### Looking through crystals that contain aluminium for the right minimum direct gap

Which of 11 crystals that contain aluminium has a minimum direct gap of 3.1 eV, to within 0.1 eV? We calculate the minimum direct gap for one candidate at a time, using PBE in CP2K. Note for beginners: the structures were not relaxed with the same method. That step was done beforehand with PBEsol.

The mean atomic mass is already known for all the candidates. It is listed below.

| candidate | structure | mean atomic mass (u) |
|---|---|---|
| Al2O3 | C2/m | 20 |
| SrHfAl2O6 | P4/mmm | 42 |
| AlIn5N6 | Cm | 57 |
| Al2GaInS6 | R3 | 43 |
| Al3InHg2Se8 | C2 | 88 |
| BaZrAl2O6 | P4/mmm | 38 |
| YAl2InN4 | P2/m | 39 |
| Al2Ga4AsP5 | Pmm2 | 47 |
| YAl4GaN6 | Cm | 29 |
| ScAlCu2O4 | C2/m | 33 |
| Al2BAs3 | P3m1 | 48 |

Among crystals that contain aluminium, a higher mean atomic mass has mostly gone with a smaller minimum direct gap in earlier results, and this helps us decide what to try next.

1. The first candidate is ScAlCu2O4. Its minimum direct gap comes out as 2.0 eV.
2. The result is below the target, so the next candidate should have a lower mean atomic mass. We choose Al2O3, with 20 u, and get 4.9 eV.
3. If we draw a straight line through the last two results, the target falls at a mean atomic mass of roughly 28 u. The closest remaining candidate is YAl4GaN6 (29 u), which gives 3.0 eV.

The result is near enough to 3.1 eV, and this crystal is the one we wanted.